We now ask at which biaxial strain in the (010) plane the volume per atom of GaInSbAs (Cm) reaches 30.653 Å³, to within 0.070 Å³, and we answer this with calculations using PBE in VASP 6.6.1. We should keep in mind that runs are possible only at 0, +1, +2 and +3 %.

At 0 %, the first calculation gives a value of 29.813 Å³.

To correct a value that is too low, we use the fact that stretching a crystal usually gives it more volume. It points to +1 % as the next setting, for which we find 30.231 Å³.

Fitting a straight line to the last two points, we expect the target at about +2.0 %, so the next run is at +2 %, the nearest available setting. It yields 30.674 Å³.

The result therefore lies close enough to the target of 30.653 Å³, and we stop after three runs.